Calculations with MACE-MPA-0, run in MACE 0.3.16, were set up to find the biaxial strain in the (0001) plane at which the strain normal to the plane of LaCuO2 (R-3m) reached −1.20 %, give or take 0.10 %. Only a fixed set of settings was available for the simulations: -1.5, -0.75, +0.75 and +1.5 %.

Starting at −1.5 %, the calculation returned 1.18 %.
With the current value too high, the search drew on a basic fact: a crystal that is stretched in a plane usually gets thinner across it. Following it, the next run was made at −0.75 % and gave 0.59 %.
Drawing a straight line through the two latest results suggested about +1.53 %. The nearest setting, +1.5 %, gave −1.14 %.
At +1.5 %, with −1.14 %, the target of −1.20 % was met. The search took three runs.

The table that follows records all the runs in the order they took place.

| strain (%) | normal strain (%) |
|---|---|
| −1.5 | 1.18 |
| −0.75 | 0.59 |
| 1.5 | −1.14 |